Our goal is a formation energy of -1.98 eV/atom, within 0.10 eV/atom, and the candidates are 12 crystals of four elements. Each is calculated separately with PBE using VASP. The following table gives the known mean atomic mass of each candidate.

| candidate | mean atomic mass (u) |
|---|---|
| Ti2AlPt2P (R3m) | 90.64 |
| Mn2BiAsO6 (R3) | 48.98 |
| NbTlGeC (R3m) | 95.48 |
| CaTi2PbO6 (I-42m) | 43.90 |
| Hf3Ta2Nb2N7 (R3m) | 84.37 |
| MnFe4AsC2 (I4/mcm) | 47.16 |
| CeGa2PbO6 (R32) | 58.28 |
| LuFeGeSn3 (Cmmm) | 109.93 |
| Sr2ZrTiO6 (Amm2) | 41.03 |
| LiLaRu2O6 (P4/mmm) | 44.40 |
| HfTiCN (C2/m) | 63.09 |
| LuAlGa2Se6 (R3) | 81.52 |

In earlier results for crystals of four elements, a higher mean atomic mass has mostly been accompanied by a higher formation energy. We use this trend to decide which of the candidates to examine.

We start with LuFeGeSn3, for which the calculation gives -0.15 eV/atom. Since the value lies above the target, we turn to a crystal with a lower mean atomic mass, namely CeGa2PbO6 with 58.28 u, and obtain -2.02 eV/atom. This is within the tolerance around the target of -1.98 eV/atom, so the crystal sought has been found.